This memo describes a search among 12 films that contain lithium for one with a density of states near the Fermi level of 0.344 states/eV per atom, within 0.020 states/eV per atom. Candidates are calculated one by one with PBEsol in the unnamed plane-wave code. The following table summarises the mean nearest-neighbour distance of the candidates, taken from earlier calculations.

| candidate | crystal structure | film | mean nearest-neighbour distance (Å) |
|---|---|---|---|
| Li3ZnGa2(010) | – | 9 Å, Zn at the surface | 2.62 |
| Li4VNiO4F2(100) | – | 9 Å, Ni at the surface | 1.82 |
| Li6ZnAg(10-10) | R-3m | 3.9 Å | 2.64 |
| LiOsO3(11-20) | R-3c | 5.1 Å | 1.87 |
| LiNiSO(11-20) | P3m1 | 7.5 Å | 1.93 |
| LiTiO2(11-20) | R-3m | 4.3 Å | 1.92 |
| LiHf2Cd(110) | – | 9 Å, Li at the surface | 2.90 |
| LiC6(10-10) | P6/mmm | 14.9 Å | 1.52 |
| LiIn2Ru(110) | Heusler | 11.4 Å | 2.74 |
| Li2Ga(010) | Cmcm | 18.7 Å | 2.66 |
| LiTi2O4(010) | Imm2 | 8.0 Å | 1.90 |
| SrCaLi4(10-10) | – | 11 Å, Sr at the surface | 3.16 |

For films that contain lithium, earlier results indicate that the density of states near the Fermi level is mostly higher where the mean nearest-neighbour distance is larger. This trend is used to select the next candidate.

A first calculation, for SrCaLi4(10-10), gives 0.782 states/eV per atom. Since the result exceeds the target, the next candidate should have a smaller mean nearest-neighbour distance. This is LiNiSO(11-20) (1.93 Å), which gives 0.580 states/eV per atom. With the result too high, a candidate with a smaller mean nearest-neighbour distance is selected, namely LiC6(10-10) at 1.52 Å. It yields 0.250 states/eV per atom. A straight line through the last two results puts the target at a mean nearest-neighbour distance of about 1.64 Å. Of the remaining candidates, Li4VNiO4F2(100) comes nearest (1.82 Å), and it gives 0.327 states/eV per atom. The crystal sought has thus been found after four runs.